The target is a density of 5.200 g/cm³, with a tolerance of 0.100 g/cm³, among 9 crystals of space group P3m1. Each candidate is calculated separately with PBE+D3(BJ) in VASP 6.6.1. For each candidate the mean atomic mass is already available, as listed here.

<table>
<tr><th>candidate</th><th>mean atomic mass (u)</th></tr>
<tr><td>VW3Se2S6</td><td>79</td></tr>
<tr><td>VW3SeS7</td><td>75</td></tr>
<tr><td>Hf4TeSe6S</td><td>112</td></tr>
<tr><td>Ti3VSe3S5</td><td>49</td></tr>
<tr><td>InAuAsBr</td><td>117</td></tr>
<tr><td>TaRe2SnSe3S5</td><td>89</td></tr>
<tr><td>NbGaSe2S2</td><td>64</td></tr>
<tr><td>V2Pt3Se9S</td><td>95</td></tr>
<tr><td>LiPO2</td><td>17</td></tr>
</table>

Earlier results for crystals of space group P3m1 show that those with a higher mean atomic mass mostly have a higher density. That guides the choice of the next candidate.

1. The search begins with TaRe2SnSe3S5, which gives 7.484 g/cm³.
2. To bring the value down, the next candidate has a lower mean atomic mass: Ti3VSe3S5 (49 u). The result is 4.322 g/cm³.
3. Linearly, the last two results point to a mean atomic mass near 60 u. The next candidate is NbGaSe2S2, whose mean atomic mass of 64 u is nearest, and it gives 5.457 g/cm³.

After three runs, the search ends without a match. Going by the results so far and the rule that guided the search, the crystal we want should have a mean atomic mass between 49 u and 64 u, but none of the untried candidates falls in that window. The closest result was that of NbGaSe2S2, at 5.457 g/cm³.